Target: a volume per atom of 10.69 Å³ for Li4TaNb2BiO12 (R3), with a tolerance of 0.01 Å³. The setting to vary is the strain along [0001] under uniaxial stress, and the calculations use r2SCAN+D3(BJ) in the unnamed code. We can only run the calculations at -3, -1.5, 0, +1.5 and +3 %.

At −3 %, the first result is 10.48 Å³. Our value is too low, and stretching a crystal usually gives it more volume. The search therefore moves to −1.5 %, where we get 10.55 Å³. A linear estimate based on the last two runs gives +1.5 %. Next is +1.5 %, the closest available setting, with a result of 10.69 Å³. This meets the target of 10.69 Å³ within the tolerance. The search is complete.